Finding the right pressure for a chosen band gap in LaLuAl2O6 (P-3m1)

At which pressure does the band gap of LaLuAl2O6 (P-3m1) reach 4.089 eV, to within 0.020 eV? Calculations with r2SCAN in VASP can answer that. The search is confined to 0, 5, 10, 15 and 20 GPa, as these are the only settings at which runs can be made.

At 0 GPa, the starting point, the result is 3.944 eV.

With the first run at a limit of the range and its value too low, the remaining candidates all lie on one side. Trying 5 GPa next gives 4.088 eV.

With that, the target of 4.089 eV is met within the tolerance after two runs.